# Using the biaxial strain in the (0001) plane to reach a given volume per atom for Hf9W4S (P6_3/mmc)

We look for the biaxial strain in the (0001) plane that brings the volume per atom of Hf9W4S (P6_3/mmc) to 19.54 Å³, with a tolerance of 0.03 Å³, using MACE-MPA-0 calculations in MACE 0.3.16. Calculations are possible at -2, -1, 0, +1 and +2 %, but not at any setting in between.

A first run at 0 % yields 19.88 Å³. The current value is too high, and stretching a crystal usually gives it more volume. This points towards −2 %, where the result is 19.56 Å³. The target of 19.54 Å³ is met within the tolerance, and the search ends here.